Finding the number of layers that gives CdH2O2 (P-3m1) a target band gap

Runs with PBEsol+D3(BJ) in SIESTA are used to find the number of layers at which the band gap of CdH2O2 (P-3m1) equals 1.98 eV within 0.04 eV. Calculations are available only at the following settings: 1, 2, 3 and 4 layers.

At 1 layer, the result is 2.45 eV. Starting at an extreme setting gave a value above the target. The remaining candidates therefore all lie on one side, and 3 layers is tried next. The result is 1.80 eV. The results at 1 layer and 3 layers enclose the target. A run at 2 layers gives 1.99 eV. Here the result meets the tolerance, and the search ends.